Screening crystals that contain oxygen for a given mean nearest-neighbour distance

I went looking among 10 crystals that contain oxygen for one with a mean nearest-neighbour distance of 1.6829 Å (tolerance 0.0100 Å), running SevenNet with SevenNet-0+D3(BJ) on one candidate after another.

I already had the mean atomic mass for all of them:

| candidate | mean atomic mass (u) |
|---|---|
| Ta2O5 (Cm) | 63 |
| CdO (wurtzite) | 64 |
| La2YCu3O6 (C2/m) | 54 |
| Ti2SiGeO8 (Imm2) | 27 |
| KSbO3 (R-3) | 42 |
| TiSiO4 (F222) | 23 |
| Hf2TiSnO8 (Immm) | 54 |
| NbAlPb2O6 (I4mm) | 63 |
| Ba2LaNbO6 (C2/m) | 60 |
| TaPb2BiO6 (Amm2) | 90 |

From what we already know about crystals that contain oxygen, a larger mean nearest-neighbour distance usually comes with a higher mean atomic mass. That guided the next pick. I started with Ti2SiGeO8, whose mean nearest-neighbour distance came out at 1.8437 Å. Too high. Next I took TiSiO4, whose mean atomic mass is lower (23 u), and got 1.6896 Å. So this one fits, and I did not need to look further.